## Tuning the minimum direct gap of AlGa2InO6 (Cm) by biaxial strain in the (001) plane

Using GPAW 26.7.0 with HSE06@PBE, runs at several values of the biaxial strain in the (001) plane are made until the minimum direct gap of AlGa2InO6 (Cm) is within 0.010 eV of 4.066 eV. The crystal structures were relaxed with PBEsol before these calculations. Runs are available only at the following settings: 0, +0.5, +1 and +1.5 %.

The first run, at 0 %, gives 4.240 eV. Since the first value, taken at one end of the available settings, was too high, the remaining candidates all lie on a single side. Next comes +0.5 %, and it gives 4.155 eV. A straight line through the last two runs reaches the target at about +1.02 %. The nearest available setting is +1 %, which gives 4.066 eV. This result is close enough to the target of 4.066 eV, and the search stops after three runs.